Question: at which biaxial strain in the (001) plane does the density of states near the Fermi level of Ba2TaIrO6 (P4/mmm) reach 0.418 states/eV per atom, within 0.007 states/eV per atom? Calculations with PBEsol in GPAW 26.7.0 are used to answer it. Runs are available only at 0, +1.5, +3 and +4.5 %.

The first run, at 0 %, gives 0.269 states/eV per atom.

Run one was made at the end of the range and returned too low a value. That leaves settings on one side only. +1.5 % comes next and gives 0.310 states/eV per atom.

The next setting comes from a straight line through the last two runs, which hits the target at roughly +5.5 %. Nearest available is +4.5 %, with 0.415 states/eV per atom.

The result meets the target (0.418 states/eV per atom) within tolerance. Search complete.